**The density of Zr2TiNiSi4 (Pm) as a function of biaxial strain in the (100) plane**

The target is a density of 5.58 g/cm³ for Zr2TiNiSi4 (Pm), within 0.01 g/cm³. We calculate with PBE in VASP to locate the biaxial strain in the (100) plane that gives it. Runs are available at -4.5, -3, -1.5 and 0 % and at no other setting.

A first calculation at 0 % gives 5.33 g/cm³. It is known that stretching a crystal usually lowers its density. As the present result is too low, the search continues with -1.5 % and finds 5.41 g/cm³. The last two runs define a straight line that hits the target at about -4.7 %. We calculate at the nearest available setting, -4.5 %, which gives 5.58 g/cm³. With this the search reaches 5.58 g/cm³ within the tolerance and stops.